Among 12 crystals that contain cadmium, one with a longitudinal speed of sound of 3.201 km/s to within 0.050 km/s was sought. Candidates were calculated one at a time with PET-OMAD-S in UPET.

Each candidate's mean atomic mass, known before the search, is shown below.

```
candidate         mean atomic mass (u)
Cd4Te3Se (P-4m2)                113.93
GaCd3Pt2 (Pn-3m)                132.85
Cd3Pt3Sn2 (Pm)                  144.99
Cd2Sn2AsP3 (C2)                  78.76
Ga2CdS4 (I-4)                    54.30
ZnCd3Se4 (Pm)                    89.81
Cd2TeS (R-3m)                    96.12
ZnCdO2 (P-4m2)                   52.45
Zn3CdTe3Se (R3m)                 96.29
MgCd2SeS2 (P3m1)                 65.37
Cd2HgSe2S (Imm2)                102.57
ZnCd6Te6Se (Cm)                 113.17
```

The choice of candidates was guided by earlier results for crystals that contain cadmium, in which those with a higher mean atomic mass mostly show a lower longitudinal speed of sound.

To begin, ZnCd3Se4 is taken, giving a longitudinal speed of sound of 3.674 km/s.

The value lies above the target. The search therefore moves to Cd4Te3Se, whose mean atomic mass of 113.93 u is higher, and obtains 3.228 km/s.

This crystal is therefore the one sought, and the search ends here.